For WN (WC type), we need the strain along [0001] under uniaxial stress at which its density comes to 16.474 g/cm³ within 0.010 g/cm³. We find it with LDA runs in Quantum ESPRESSO. The available settings are 0, +1.5, +3 and +4.5 %, and runs are limited to these.

Starting at 0 %, the calculation yields 16.561 g/cm³. So far the result is too high. Given that stretching a crystal usually lowers its density, +3 % is the natural next step, and it gives 16.381 g/cm³. A straight line through the last two runs reaches the target at about +1.4 %. The nearest available setting is +1.5 %, which gives 16.479 g/cm³. That is close enough to the target of 16.474 g/cm³, and the search stops here.